This entry tracks the search for the thickness of a film with (110) faces that brings the mean nearest-neighbour distance of RuOsB4 (Pmm2) to 1.865 Å, within 0.002 Å, using PBEsol calculations in the unnamed code. The available runs cover 4.9, 7.3, 9.7 and 12.2 Å, and nothing in between or beyond.

Starting at 9.7 Å, we get 1.903 Å. This is too high. A single run can't tell us which way to move, so the next run is at 7.3 Å, giving 1.890 Å. The last step went the right way but not far enough, so the next run goes further, to 4.9 Å. It gives 1.866 Å. It is within the tolerance, so the search is done after three runs.